Which of 9 crystals of space group R-3m has a density of 7.45 g/cm³, within 0.30 g/cm³? We calculate the density one candidate at a time with PBEsol in Quantum ESPRESSO 7.5. The following table collects the mean atomic mass, which is known in advance for all candidates.

| candidate | mean atomic mass (u) |
|---|---|
| Cs4MnAs2Cl12 | 61 |
| Ba2HN | 72 |
| Hf2Ti3N5 | 57 |
| CaLiMg3B3N6 | 17 |
| Ga3InCd2O8 | 48 |
| Co2Ni2Pd | 68 |
| Ag2TeSe | 106 |
| LaPt2Si | 139 |
| NaYF4 | 31 |

Previous results for crystals of space group R-3m suggest that their density mostly rises with the mean atomic mass, being higher where the mean atomic mass is higher. This relation guided which candidates were tried.

For the first candidate, Hf2Ti3N5, the calculation gives 9.31 g/cm³. The result is above the target, so NaYF4, with a lower mean atomic mass of 31 u, is calculated next and gives 3.76 g/cm³. From the last two results, a linear estimate suggests a mean atomic mass of about 48 u. Among the remaining crystals, Ga3InCd2O8 (48 u) lies nearest and gives 6.69 g/cm³. The guiding rule, applied to the results gathered so far, narrows the mean atomic mass of the wanted crystal to the range from 48 u to 57 u. None of the candidates left to try falls within it, so the screening stops short of its aim, the nearest value being the 6.69 g/cm³ found for Ga3InCd2O8.